Search over pressure for a chosen volume per atom of Ru (hcp)

At which pressure does the volume per atom of Ru (hcp) come to 13.59 Å³, within 0.02 Å³? This was determined from PET-OMat-S calculations in UPET 0.3.1. The available settings are limited to 0, 2, 4 and 8 GPa.

The initial run was done at 0 GPa and yields 13.77 Å³.

The value so far is too high. Since pressure lowers the volume per atom, the next run uses 2 GPa, which gives 13.68 Å³.

The linear estimate based on the last two points is about 4.0 GPa. Since 4 GPa is the nearest setting that can be used, it was run next and yields 13.59 Å³.

The result is close enough to the target of 13.59 Å³, and three runs were needed in total.

The runs are summarized in the following table, in chronological order.

```
pressure (GPa)	volume per atom (Å³)
0	13.77
2	13.68
4	13.59
```